**Adjustment of biaxial strain in the (0001) plane to obtain a given density in ZnS (P6_3mc)**

Calculations with PBEsol in VASP 6.6.1 are used to identify the biaxial strain in the (0001) plane that brings the density of ZnS (P6_3mc) to 4.32 g/cm³, within 0.01 g/cm³. Only the settings -2, -1, 0, +1 and +2 % are accessible to calculation.

A first calculation is carried out at 0 % and returns 4.21 g/cm³.

The result so far is too low. The relation that stretching a crystal usually lowers its density determines the side on which the search continues, and the calculation at -1 % yields 4.26 g/cm³.

A linear estimate based on the last two results places the target near -2.2 %. The run is therefore made at -2 %, the closest available setting, and yields 4.32 g/cm³.

The target is thereby reached within the tolerance, and the search closes after three runs.